At which pressure does the lattice parameter a of Li2Sn2C3 (R3m) come to 3.4656 Å, within 0.0040 Å? This is determined here with PBE+D3 calculations carried out in CP2K 2026.2. Runs can be carried out only at 0, 2, 4 and 6 GPa, so the answer has to be found among these settings.

The search begins at 2 GPa, where the result is 3.5105 Å. So far the value is too high. Since pressure usually shortens the lattice parameters, the next setting should lie on the side that corrects this, and 6 GPa was chosen. It gave 3.4634 Å. The value now agrees with the target of 3.4656 Å within the tolerance, and the search is complete after two runs. If the results are interpolated, the setting for exactly 3.4656 Å comes out at roughly 5.81 GPa.